RuC3Br2O3 (C2/m): setting the minimum direct gap with the pressure

At what pressure does the minimum direct gap of RuC3Br2O3 (C2/m) come to 2.58 eV, within 0.01 eV? Calculations with r2SCAN+D3(BJ)-ATM in the unnamed plane-wave code answer this. The available settings are limited to 0, 2, 4 and 8 GPa.

At 0 GPa, the first calculation yields 2.63 eV. The first run already used a setting at one end of the range, and its result came out too high. That leaves only the settings on one side, so the next run uses 2 GPa, which gives 2.57 eV.

This is close enough to the target, and no further runs are needed. By interpolation between the runs, the setting for exactly 2.58 eV is close to 1.67 GPa.